## Finding the thickness of a film with (10-10) faces that gives Al2Cu (CdI2 type) its target mean nearest-neighbour distance

The question for Al2Cu (CdI2 type) is at which thickness of a film with (10-10) faces its mean nearest-neighbour distance reaches 2.466 Å, within 0.003 Å. We answer it with PBEsol calculations in GPAW 26.7.0. The settings available for runs are 4.9, 7.4, 9.8 and 12.3 Å, and only those.

Starting point: 4.9 Å, which gives 2.433 Å. The starting run used an end-of-range setting, and the result undershot. Only one side is left to try, so 9.8 Å comes next, with a result of 2.484 Å.

Since 4.9 Å and 9.8 Å bracket the target, we try 7.4 Å, which sits between them, and get 2.467 Å. Good enough: it is inside the tolerance band around 2.466 Å, so no further runs are needed.